### Exercise: screening crystals of space group P-43m by elastic constant C12

Among 14 crystals of space group P-43m, one with an elastic constant C12 of 16 GPa, within 2 GPa, is to be found. Candidates are calculated one by one with SevenNet-0 in SevenNet.

Before the search, we gather the volume per atom of each candidate from earlier calculations into a table.

```
candidate	volume per atom (Å³)
Zn3CdO4	13.48
Be4Te3O	17.49
Hg4Se3S	29.88
NaLiZn3Te4	28.48
Na3LuCdSe4	29.48
Na2Zn3Te4	30.77
TiSi3Ge4	22.89
BaNa3LuSe4	34.64
Si5Ge3	21.51
GaIn3As4	28.15
Y4ZnAs4O	22.68
ZnCd3Se4	28.29
GaIn3P4	24.96
Mg4Se3S	26.00
```

Earlier calculations on crystals of space group P-43m show that the elastic constant C12 mostly decreases as the volume per atom increases. This rule, which we apply only to crystals of space group P-43m, guides the choice.

1. Our first choice is NaLiZn3Te4, which gives 23 GPa.
2. The result is above the target. The next candidate should have a larger volume per atom, so we take Hg4Se3S (29.88 Å³) and obtain 39 GPa.
3. The value for Hg4Se3S is further from the target than before. This shows that the volume per atom alone does not fix the result, and the search continues. We are above the target, so we move to BaNa3LuSe4, with a larger volume per atom of 34.64 Å³. Its result is 16 GPa.

We have found the crystal we were looking for, which ends the search.